Thickness of a film with (001) faces as a control parameter for the mean nearest-neighbour distance of Al2O3 (C2/m)

At which thickness of a film with (001) faces does the mean nearest-neighbour distance of Al2O3 (C2/m) come to 1.781 Å, within 0.001 Å? This is determined from PBEsol calculations carried out in GPAW 26.7.0. The set of settings at which runs are possible is limited to 5.5, 10.9, 16.4 and 21.9 Å.

Starting at 21.9 Å, the calculation returns 1.786 Å.
The search began at an extreme of the available settings. The value obtained there was too high, which leaves only settings on one side. Of these, 10.9 Å is taken next and gives 1.774 Å.
As the runs at 10.9 Å and 21.9 Å lie on either side of the target, the setting 16.4 Å between them is tried next and gives 1.781 Å.
The target is reached at 16.4 Å, where the value is 1.781 Å. In total, three runs were required.